## Finding the pressure that gives HfC (rock salt) a target bulk modulus

The question here is at which pressure the bulk modulus of HfC (rock salt) reaches 277.44 GPa, within 2.00 GPa. We answer it with PET-OMAD-S calculations in UPET. The settings available for a run are 0, 4, 8 and 12 GPa, and nothing in between.

Running at 0 GPa first, we obtain 227.20 GPa. With the first run at the end of the range already too low, every remaining candidate lies on one side. The workflow picks 4 GPa and obtains 247.33 GPa. The last step went the right way but not far enough, so we go further, to 8 GPa. It gives 266.13 GPa. A straight line through the last two runs reaches the target at about 10.4 GPa. The nearest available setting is 12 GPa, which gives 276.28 GPa. Since the value is within the tolerance, the workflow stops at this point.

All runs are summarised in the following table, kept in the order in which they ran.

\begin{tabular}{lr}
\hline
pressure (GPa) & bulk modulus (GPa) \\
\hline
0 & 227.20 \\
4 & 247.33 \\
8 & 266.13 \\
12 & 276.28 \\
\hline
\end{tabular}